### Finding the biaxial strain in the (001) plane that gives MgZnF4 (Cmmm) a target density

Target: a density of 4.34 g/cm³ for MgZnF4 (Cmmm), within 0.01 g/cm³. The biaxial strain in the (001) plane is varied in LDA runs with Quantum ESPRESSO. Runs are possible only at -2.25, -1.5, -0.75 and 0 %.

A first run at 0 % yields 4.27 g/cm³.

The value so far is too low. Since stretching a crystal usually lowers its density, the next run uses -1.5 %, which gives 4.34 g/cm³.

The result is within tolerance, which ends the search after two runs.